Here is how I searched 13 crystals that contain sulfur for a band gap of 2.09 eV, within 0.08 eV. The runs used HSE06@PBE in GPAW, one candidate at a time. All crystal structures come from an earlier relaxation with PBEsol. Here are the candidates with their known mean atomic masses:

| candidate | structure | mean atomic mass (u) |
|---|---|---|
| Cd4HgS5 | P6_3mc | 81.1 |
| Cd3Te2S | Imm2 | 104.1 |
| ZnCd2TeS2 | Cm | 80.3 |
| Mg2Cd3SeS4 | Imm2 | 59.3 |
| CaZn3S4 | P3m1 | 45.6 |
| KS | P-62m | 35.6 |
| ZnCdSeS | I2_12_12_1 | 72.2 |
| MgGa2Se2S2 | C2 | 55.1 |
| ZrHf3S8 | Pmm2 | 73.6 |
| HfSnS4 | Imma | 70.9 |
| CdSnSeS | R3m | 85.5 |
| LiAg2PS4 | I-42m | 47.7 |
| Cd2Pb2SeS3 | P3m1 | 101.8 |

Earlier results help here. For crystals that contain sulfur, those with a higher mean atomic mass mostly show a smaller band gap. So the mean atomic mass guides the search.

Cd4HgS5 came first, with a result of 1.57 eV.

That falls short. A crystal with a lower mean atomic mass should help, so I ran ZnCdSeS, whose mean atomic mass is 72.2 u. It gave 2.10 eV.

This one fits, so I stopped here.